### A chosen shear modulus sought among crystals that contain titanium

The question was which of 8 crystals that contain titanium has a shear modulus of 41.97 GPa, within 2.00 GPa. The shear modulus was calculated with PET-OMat-S in UPET 0.3.1, for one candidate at a time. For each candidate the mean nearest-neighbour distance was known beforehand from earlier calculations, as shown in the following table.

```
candidate   structure  mean nearest-neighbour distance (Å)
TiTa3Nb2C3         Cm                               2.1768
TiTaO4           Pnc2                               1.9769
TiAl2Ni       Heusler                               2.6390
HfTiSi3Ge          Cm                               2.5625
TiTaSi2          R-3m                               2.5491
TiAgGe          P-62m                               2.6372
TiRuSi4          R-3m                               2.4754
TiVN2           P-3m1                               2.0917
```

Among crystals that contain titanium, earlier results indicate that the shear modulus is mostly lower where the mean nearest-neighbour distance is larger. This served as a guide in the search.

For TiVN2, the first candidate, the shear modulus came out as 154.39 GPa. To bring the result down, TiAl2Ni was taken next, as its mean nearest-neighbour distance of 2.6390 Å is larger. It gave 29.37 GPa. A straight line through the last two results puts the target at a mean nearest-neighbour distance of about 2.5838 Å. Of the candidates left, HfTiSi3Ge comes nearest (2.5625 Å), and it gave 80.19 GPa. A linear estimate from the last two results places the target at a mean nearest-neighbour distance of about 2.6200 Å. The nearest remaining candidate is TiAgGe, at 2.6372 Å, which gave 41.22 GPa. The tolerance is met, so this is the crystal that was being looked for.